**Search for a target band gap among crystals of space group Pm**

The search covers 10 crystals of space group Pm, with the goal of a band gap of 0.229 eV to within 0.040 eV. Candidates are calculated one by one with AM05 as implemented in VASP. The atomic positions and cell shapes were optimized in advance with another method, PBEsol.

The mean atomic mass of each candidate is already known and is listed in the table below.

```
candidate   mean atomic mass (u)
Ga2In2AsN3                  60.8
Si7Ge9                      53.1
YAlGa2As4                   69.4
Hf2NbWO8                    63.5
CoNiPd2Ge4                  77.6
Si2GeSnC4                   36.9
Ga2In2As3N                  76.0
Cu3Ag3Sn2                   94.0
YAlGa2N4                    38.9
YAlGa2P4                    47.4
```

For crystals of space group Pm, earlier results show a general trend: where the mean atomic mass is higher, the band gap is mostly smaller. This trend guides the choice.

The search begins with YAlGa2N4, and the calculation gives 1.361 eV. Because the last result is too high, the search moves to a crystal with a higher mean atomic mass, namely CoNiPd2Ge4 (77.6 u). The result is 0.000 eV. A straight line through the last two results places the target at a mean atomic mass of about 71.1 u. Of the remaining candidates, YAlGa2As4 comes nearest, with 69.4 u, and it gives 0.233 eV. That result is within the tolerance, so this is the crystal that was sought.